Calculations with PBEsol in SIESTA are used to find which of 10 crystals that contain selenium has a density of states near the Fermi level of 0.524 states/eV per atom. Candidates are taken one by one, and a deviation of up to 0.010 states/eV per atom is accepted. Previous calculations provide the mean nearest-neighbour distance for all candidates:

| candidate | mean nearest-neighbour distance (Å) |
|---|---|
| HfTiSe4 (R-3m) | 2.5909 |
| Nb2Se5 (I4/mmm) | 2.4364 |
| Au3AsSe4 (I-42m) | 2.5575 |
| BiSbSe3 (R3m) | 2.8924 |
| LiBiSe3 (R-3c) | 2.5518 |
| GaInSe2 (P4/mmm) | 2.8532 |
| HgCdSe2 (P4/mmm) | 2.8115 |
| LaCoSeO2 (Pmm2) | 2.0825 |
| Cu4TeSeS2 (R3m) | 2.2891 |
| GaSe (rock salt) | 2.7429 |

For crystals that contain selenium, earlier results show that the density of states near the Fermi level is mostly lower where the mean nearest-neighbour distance is larger. This helps in choosing which candidate to try.

1. GaInSe2 is calculated first. The result is 0.410 states/eV per atom.
2. The result is below the target. A crystal with a smaller mean nearest-neighbour distance is next, HfTiSe4 at 2.5909 Å, and it gives 0.512 states/eV per atom.
3. The last two results, on a straight line, point to a mean nearest-neighbour distance of about 2.5600 Å. Among those left, Au3AsSe4 is closest with 2.5575 Å. Its result is 0.497 states/eV per atom.
4. The value for Au3AsSe4 moved the wrong way. The rule of thumb based on the mean nearest-neighbour distance is only a guide, and the search continues. Since the value is too low, LiBiSe3 is chosen next for its smaller mean nearest-neighbour distance, 2.5518 Å. It gives 0.518 states/eV per atom.

That matches the target of 0.524 states/eV per atom, so this is the crystal sought. The search stops here.